Here we ask which of 10 crystals that contain copper comes within 0.020 Å of a mean nearest-neighbour distance of 2.093 Å. Calculations with PBE in GPAW 26.7.0 are run for one candidate after another. Here is the mean atomic mass of each candidate, known before the search begins.

| candidate | structure | mean atomic mass (u) |
|---|---|---|
| InCu4Bi | P-6m2 | 96 |
| MnCuTe2 | P-3m1 | 93 |
| Cu2ICl | R-3m | 72 |
| NiCu2Pt | Cmmm | 95 |
| In2Cu | R3m | 98 |
| GaCuF4 | R-3m | 35 |
| Cu2HgSiSe4 | I-4 | 84 |
| AlNiCu | P3m1 | 50 |
| CuSn | NiAs type | 91 |
| Zn2GaCuS4 | I-42m | 49 |

For crystals that contain copper, earlier results point to a simple trend: the mean atomic mass and the mean nearest-neighbour distance tend to rise together, so a higher mean atomic mass mostly means a larger mean nearest-neighbour distance. That trend guides our choice. We begin with Cu2HgSiSe4, which gives 2.418 Å. That is too high, so next we take a crystal with a lower mean atomic mass: AlNiCu, whose mean atomic mass is 50 u. It gives 2.493 Å. With AlNiCu we ended up further from the target, contrary to the rule of thumb. Clearly mean atomic mass does not decide everything, and we continue. We are too high, which points to a crystal with a lower mean atomic mass. With 35 u, GaCuF4 fits, and it gives 2.084 Å. That does it: GaCuF4 gives 2.084 Å, close enough to 2.093 Å, and we needed three runs.